Tuning the volume per atom of W3MoS8 (P-6m2) through the pressure

At which pressure does the volume per atom of W3MoS8 (P-6m2) come to 15.8 Å³, within 0.1 Å³? This is determined here by calculations with PBE+D3(BJ), carried out in VASP. Runs can be performed at 0, 2, 4 and 8 GPa, and at no settings in between.

A first calculation at 4 GPa returns 16.4 Å³.
At this point the result is too high. It is known that pressure lowers the volume per atom. This points the search toward 8 GPa, where the value is 15.8 Å³.
That value is close enough to the target of 15.8 Å³, and no further runs are needed.